Here the aim is to adjust the strain along [001] under uniaxial stress until the maximum atomic spin moment of NbMnC (Pnc2) comes within 0.01 μB of 1.65 μB. Each run is a calculation with PBEsol in the unnamed plane-wave code. The calculations can be carried out only at the following settings: 0, +1.2, +2.4 and +3.6 %.

We begin at 0 % and obtain 1.46 μB.

With the first run at an end of the range and its result too low, the remaining candidates lie on one side. +2.4 % is run next and gives 1.64 μB. This is within the tolerance of the target, so the search ends here after two runs.